**NbN (NiAs type): setting the lattice parameter a by means of pressure**

At which pressure does NbN (NiAs type) attain a lattice parameter a of 2.9251 Å, within a tolerance of 0.0030 Å? Calculations with PBEsol in GPAW are used to answer this. Runs can be carried out at 0, 5, 10, 15 and 20 GPa only.

A first calculation is carried out at 0 GPa. It gives 2.9533 Å. At this stage the result is too high. It is known that pressure usually shortens the lattice parameters. The search therefore moves to 5 GPa, where the calculated value is 2.9395 Å. A linear estimate based on the last two results places the target near 10.2 GPa. The run is made at the closest available setting, 10 GPa, and yields 2.9264 Å. This is sufficiently close to 2.9251 Å, and the search concludes at this point.